# Finding the biaxial strain in the (001) plane that gives TiSiC2 (Cm) a target minimum direct gap

Runs with r2SCAN in the unnamed code are used to find the biaxial strain in the (001) plane at which the minimum direct gap of TiSiC2 (Cm) equals 1.241 eV within 0.004 eV. The geometries come from an earlier relaxation with PBE. Calculations are available only at the following settings: -2.4, -1.2, 0, +1.2 and +2.4 %.

Starting at 0 %, the run gives 1.220 eV.

This is too low, and one run does not show which way to go. A second run at +2.4 % gives 1.195 eV.

The last two runs, joined by a straight line, point to about -2.0 %. The run at -2.4 %, the nearest setting, gives 1.277 eV.

The target lies between the results at -2.4 % and 0 %, so -1.2 % comes next. It gives 1.240 eV.

Here the result meets the tolerance, and the search ends.

Interpolating between the runs puts the exact value of 1.241 eV at about -1.23 %.